The aim was to find the share of Sr replaced by Ba at which the mean nearest-neighbour distance of Sr (bcc) reached 4.193 Å, within 0.010 Å. Calculations with PBEsol in GPAW 26.7.0 were used to answer this. Runs were possible only at the following settings: 0, 25, 50, 75 and 100 %.

The first run, at 100 %, gave 4.237 Å.

A value that was too high came from the first run, which had used the setting at the end of the range. The search therefore continued with 75 % on the only side left, and this run gave 4.187 Å. The result lay close enough to the target of 4.193 Å, so the search stopped here.